Finding the thickness of a film with (001) faces that gives IrO2 (Pa-3) the mean nearest-neighbour distance we want

Our task is to find the thickness of a film with (001) faces at which IrO2 (Pa-3) has a mean nearest-neighbour distance of 1.956 Å, within 0.002 Å. We shall do this by running SevenNet-0 calculations in SevenNet 0.13.0. Each calculation has to use one of the settings listed here: 4.9, 7.3, 9.7 and 12.2 Å.

At 12.2 Å, the first run comes out at 1.965 Å. Our first run sat at one end of the range of settings, and the value it gave was too high. The only way forward is towards the other end, so we try 9.7 Å next and obtain 1.957 Å. This is near enough to 1.956 Å, so we stop after two runs.